Objective: find the share of W replaced by V at which the lattice parameter c of WS2 (R3m) reaches 16.8544 Å, within 0.0300 Å. Method: GFN1-xTB calculations in tblite 0.8.0. Calculations can be carried out for 0, 8.33, 14.29 and 25 % only, and at no other setting.

The first run, at 0 %, gives 17.1982 Å. The first run used an end setting of the range and the result was too high. Only settings on one side remain. The next run uses 14.29 %, which gives 16.9367 Å. Correct direction, insufficient step. Next: 25 %. Result: 16.7844 Å. The results for the adjacent settings 14.29 % and 25 % enclose 16.8544 Å, yet each lies outside the tolerance. The closest result belongs to 25 % and amounts to 16.7844 Å. Joining the two results by a straight line gives an estimate of about 20.1 % for the target.